## Screening crystals with the rock-salt structure by Fermi velocity

Here we go through 8 crystals with the rock-salt structure, calculating the Fermi velocity of one at a time with LDA in ABINIT 10.8.3, until one reaches 5.4 ×10⁵ m/s within 0.2 ×10⁵ m/s. The structures used here come from an earlier relaxation with PBE.

We already know the mean atomic mass of all candidates. It is listed here.

```
candidate,mean atomic mass (u)
GaP,50.3
NbC,52.5
TiC,29.9
TaC,96.5
SiC,20.0
CrN,33.0
HfN,96.2
ZrC,51.6
```

The choice is guided by a trend seen in earlier results for crystals with the rock-salt structure: a higher mean atomic mass mostly means a higher Fermi velocity.

We start with TaC, which gives 9.3 ×10⁵ m/s.

This is too high, so we go to a crystal with a lower mean atomic mass: NbC, whose mean atomic mass is 52.5 u. It gives 8.0 ×10⁵ m/s.

We need a lower value, so we choose TiC with its lower mean atomic mass of 29.9 u. It gives 5.5 ×10⁵ m/s.

The search ends here, since this crystal is the one sought.